Which of these 8 crystals of three elements has a volume per atom of 23.39 Å³, within 0.30 Å³? We calculate the volume per atom for one candidate at a time, using MACE-MPA-0 in MACE.

Here is the mean atomic mass of each candidate, which is already known:

```
candidate,mean atomic mass (u)
Co2SeS (P-6m2),57
Al6RhIr5 (P4/mmm),102
Pd2SiGe (Cm),78
Hf4NbN5 (I4/mmm),88
Ga3In5Au4 (P-43m),131
HfHgO3 (R-3c),85
MgSiO3 (R32),20
NiPdSn2 (Pmn2_1),101
```

Earlier results tell us something useful about crystals of three elements: when the mean atomic mass is higher, the volume per atom is mostly larger as well. This guides which candidate we pick. Our first candidate, MgSiO3, gives 8.93 Å³. The value is below the target. We move to a higher mean atomic mass and pick Ga3In5Au4, with 131 u, which gives 23.22 Å³. We have found our crystal, so the search is finished.